The mean nearest-neighbour distance of SiC (zinc blende) should come to 1.8747 Å, within 0.0006 Å. The question is which shear strain between [110] and [001] achieves this, and LDA calculations in SIESTA settle it. The calculations could be run only at 0, +0.75, +1.5 and +2.25 %.

A first run at +0.75 % returns 1.8780 Å.

The value is too high. One run cannot tell us the direction, so we try +1.5 % next. The result is 1.8743 Å.

This meets the target closely enough, and the search ends.

An exact 1.8747 Å would lie at about +1.419 %, if we interpolate between the runs.